There are 13 crystals of space group P4/nmm to choose from, and the one wanted has a longitudinal speed of sound of 3.84 km/s, to within 0.10 km/s. Its longitudinal speed of sound is found by calculations with PET-OMat-S in UPET, done for one candidate after another.

The following table shows the mean nearest-neighbour distance of the candidates, which is known from earlier calculations.

| candidate | mean nearest-neighbour distance (Å) |
|---|---|
| NaCuSe | 2.70 |
| NaAuSe | 2.91 |
| CoCu | 2.47 |
| NbMoN | 2.17 |
| LaZn2AlAs | 2.70 |
| ThSbTe | 3.24 |
| NaMgAs | 2.80 |
| ThBiTe | 3.26 |
| AgPb | 3.01 |
| ThAsTe | 3.12 |
| ZrTiAg | 2.87 |
| MgCr4Ga | 2.49 |
| CaFeSbF | 2.47 |

Earlier results for crystals of space group P4/nmm show that those with a larger mean nearest-neighbour distance mostly have a lower value of the longitudinal speed of sound. This was used to guide the choice of candidates.

The search starts with ThSbTe, which gives 3.61 km/s. The result lies below the target, so ThAsTe is tried next, as its mean nearest-neighbour distance is smaller (3.12 Å). It gives 3.72 km/s. The last two results give a straight line. The target lies at a mean nearest-neighbour distance of about 2.99 Å. Of the candidates left, AgPb is closest (3.01 Å). It gives 2.55 km/s. Here the rule of thumb fails, because the result for AgPb moved away from the target. The mean nearest-neighbour distance alone does not decide the outcome, so the search continues. Since the result is below the target, a crystal with a smaller mean nearest-neighbour distance is chosen next. This is NaCuSe, whose mean nearest-neighbour distance is 2.70 Å, and it gives 3.77 km/s. Since this lies within the tolerance, this crystal is the one being searched for.